## KLaSn2O6 (P4/mmm): setting the volume per atom by pressure

Calculations with PBEsol, run in Quantum ESPRESSO 7.5, are used to find the pressure at which KLaSn2O6 (P4/mmm) has a volume per atom of 12.67 Å³ to within 0.04 Å³. The choice of setting is confined to 0, 2.5, 5, 7.5 and 10 GPa.

Starting at 0 GPa gives 13.38 Å³.

So far the value is too high. It is known that pressure lowers the volume per atom. Accordingly, 2.5 GPa is tried next and gives 13.18 Å³.

Drawing a straight line through the last two results gives about 8.9 GPa, so the next run is at 10 GPa, the nearest setting. It gives 12.66 Å³.

That meets the target of 12.67 Å³ within the tolerance, and the search stops after three runs.